## Setting the maximum atomic spin moment of FeW (Cmmm) by pressure

The task is to determine the pressure that brings the maximum atomic spin moment of FeW (Cmmm) to 2.07 μB within 0.01 μB. All runs use PBE in SIESTA 5.4.2. The accessible settings are limited to 0, 5, 10 and 15 GPa.

A first calculation at 0 GPa returns 2.19 μB. Result of the first run, made at an extreme setting: too high. This leaves settings on one side only. 5 GPa is run next and gives 2.12 μB.

A straight line through the last two runs reaches the target at about 8.6 GPa. The nearest available setting is 10 GPa, which gives 2.07 μB. The target of 2.07 μB is met within tolerance, and the search stops here.